Among 9 films with (001) faces, which one has an ionisation energy of 6.5 eV, within 0.2 eV? I find out with r2SCAN+rVV10 calculations in VASP, one crystal at a time. All calculations start from structures relaxed with another method, PBEsol.

The table below lists the band gap of each candidate, taken from earlier calculations.

\begin{tabular}{lrrr}
\hline
candidate & crystal structure & film & band gap (eV) \\
\hline
Sc2Al3N5(001) & – & 10 Å, Sc at the surface & 0.818 \\
Sc4InN5(001) & I4/m & 4.5 Å & 1.875 \\
NaAgCl2(001) & – & 11 Å, Na at the surface & 2.304 \\
NaLaO2(001) & I4\_1/amd & 14.2 Å & 2.446 \\
SrZrO3(001) & Pnma & 11.5 Å & 4.283 \\
TiGe2O6(001) & C2 & 5.8 Å & 2.992 \\
TiO2(001) & C2/m & 12.5 Å & 3.006 \\
HfSO(001) & P2\_13 & 11.3 Å & 2.476 \\
TaSeN(001) & P2\_1/c & 11.2 Å & 0.295 \\
\hline
\end{tabular}

In earlier results for films with (001) faces, the band gap and the ionisation energy mostly rise together: a larger band gap usually means a higher ionisation energy. I let this guide the search.

I start with TiGe2O6(001). The calculation gives 7.5 eV.

Since the value is too high, I move to Sc4InN5(001), whose band gap is smaller at 1.875 eV. The result is 4.0 eV.

I draw a straight line through the last two points and read off a band gap of about 2.673 eV. Among those left, HfSO(001) (2.476 eV) is nearest, and I get 5.3 eV.

After three runs, I have not found the crystal I am looking for. The results so far and the rule that guided the search put its band gap between 2.476 eV and 2.992 eV, but none of the candidates I have not yet tried falls in that range. The closest result was for TiGe2O6(001), at 7.5 eV.